On the strain along [001] under uniaxial stress required for a prescribed transverse strain of HfCoNiSi2 (I-4m2)

This study seeks the strain along [001] under uniaxial stress that brings the transverse strain of HfCoNiSi2 (I-4m2) to -0.996 %, within 0.100 %, by means of MACE-MPA-0 calculations with MACE. In the present work, only the settings -3, -1.5, +1.5 and +3 % were accessible to calculation.

The search starts at -3 % and returns 1.156 %.

The current value is too high. As a crystal that is stretched in one direction usually shrinks across it, the appropriate next setting is +1.5 %, for which the calculation returned -0.534 %.

The straight line through the preceding two runs meets the target at roughly +2.7 %. At the nearest available setting, +3 %, the result is -1.049 %.

This falls within the tolerance, and the search is accordingly concluded.

The following table summarises all runs in the order in which they were performed.

| strain (%) | transverse strain (%) |
|---|---|
| -3 | 1.156 |
| 1.5 | -0.534 |
| 3 | -1.049 |